Which of 13 crystals of four elements has a mean nearest-neighbour distance of 2.01 Å, within 0.02 Å? We calculate the mean nearest-neighbour distance one candidate at a time with PBE+D3(BJ) in the unnamed code. Each candidate's mean atomic mass is already available, as shown below.

```
candidate    structure  mean atomic mass (u)
NbSeSBr2            Cm                 72.75
Ga2In2Se3S        P3m1                 79.76
ZnCuAsBr           R3m                 70.94
Zr2Hg2P3Cl3       C2/m                 78.29
TiWTe2S2          P3m1                 91.84
Ti4BrN4Cl3        Fmm2                 36.15
Nb3WSe2S6         P3m1                 67.74
ZrPtSe2S2         P2/m                 84.73
Ag2SiPbO4         Pmmm                 64.38
LiLaTiO4        P4/nmm                 36.82
Sb2TeSeS          P2/m                 96.43
Mo4TeSe4S3          Cm                 76.96
AlBAsN           P-6m2                 31.68
```

We are guided by a trend from earlier results for crystals of four elements: a higher mean atomic mass mostly comes with a larger mean nearest-neighbour distance.

The first candidate is AlBAsN, with a mean nearest-neighbour distance of 1.88 Å.

The value is too low, and LiLaTiO4, having a higher mean atomic mass of 36.82 u, is therefore examined. It gives 2.02 Å.

This is the crystal we were after, which completes the search.